In this exercise we look for the biaxial strain in the (001) plane at which MgTi2O5 (Cmcm) has an in-plane stress of 6.194 GPa, within 0.700 GPa. The calculations are done with PBE in Quantum ESPRESSO. The setting cannot be varied freely here, because results can be obtained at -2, -1, +1 and +2 % and at no other values.

A first calculation at -1 % yields -3.635 GPa. At this stage the value is too low. It is known that more stretching needs more tensile stress, and so the setting +2 % should bring the value closer to the target. The run gives 6.589 GPa.

This falls within the tolerance, and with it the search ends after two runs in all. An interpolation between the runs places the exact value of 6.194 GPa at about +1.88 %.